The aim is to determine the biaxial strain in the (0001) plane at which the band gap of Al2SeS (P-6m2) reaches 1.463 eV to within 0.009 eV. The question is addressed through calculations with PBE+D3(BJ) in VASP. Runs were possible at -3.6, -2.4, -1.2 and 0 % only, and the discussion below is confined to these settings.

As a starting point, the calculation at 0 % gives 1.282 eV. With the initial run placed at the end of the range and its result lying below the target, every remaining candidate setting lies on a single side. Of these, -1.2 % is taken next, and it gives 1.359 eV. The straight line defined by the last two results crosses the target at roughly -2.8 %. The run at -2.4 %, the nearest setting, gives 1.437 eV. The last step moved the value in the right direction but not far enough. The next calculation is therefore made further on, at -3.6 %, and gives 1.468 eV. The deviation from the target is within the tolerance. The search is accordingly complete after four runs. Between the runs, interpolation gives about -3.41 % as the setting at which the value would be exactly 1.463 eV.